## Searching crystals with the rock-salt structure for a given lattice parameter a

To find which of 13 crystals with the rock-salt structure reaches a lattice parameter a of 6.83 Å (within 0.09 Å), I calculated candidates one after the other using BLYP in VASP.

Below is the mean atomic mass of each candidate, which was known beforehand.

```json
[
  {"candidate": "WC", "mean atomic mass (u)": 97.93},
  {"candidate": "InAs", "mean atomic mass (u)": 94.87},
  {"candidate": "CaO", "mean atomic mass (u)": 28.04},
  {"candidate": "FeO", "mean atomic mass (u)": 35.92},
  {"candidate": "WGe", "mean atomic mass (u)": 128.24},
  {"candidate": "PbTe", "mean atomic mass (u)": 167.40},
  {"candidate": "ScS", "mean atomic mass (u)": 38.51},
  {"candidate": "TiC", "mean atomic mass (u)": 29.94},
  {"candidate": "PbSe", "mean atomic mass (u)": 143.09},
  {"candidate": "YSb", "mean atomic mass (u)": 105.33},
  {"candidate": "KBr", "mean atomic mass (u)": 59.50},
  {"candidate": "InP", "mean atomic mass (u)": 72.90},
  {"candidate": "PbS", "mean atomic mass (u)": 119.63}
]
```

To choose, I relied on what earlier results show for crystals with the rock-salt structure: where the mean atomic mass is higher, the lattice parameter a is mostly larger too.

InP came first and gave 5.69 Å. The value was below the target. Going to a higher mean atomic mass meant WGe, at 128.24 u, which gave 5.25 Å. For WGe the result went the opposite way from what the mean atomic mass suggested, so the mean atomic mass is not the only factor. To bring the value up, I chose PbTe, with a higher mean atomic mass of 167.40 u, and it gave 6.74 Å. That puts it within the tolerance, so I stopped the search with this crystal.